### Target density for Ru7B3 (P6_3mc): search over biaxial strain in the (10-10) plane

For Ru7B3 (P6_3mc), we look for the biaxial strain in the (10-10) plane at which the density equals 10.72 g/cm³ to within 0.02 g/cm³. Each run uses PET-MAD-S 1.6 in UPET. We can run the calculation at -2, -1, 0, +1 and +2 %, but not at any other setting.

At 0 %, the first result is 10.83 g/cm³. The value so far is too high. Since stretching a crystal usually lowers its density, the next run moves to +1 %. It gives 10.72 g/cm³. This is within the tolerance, so the search stops here.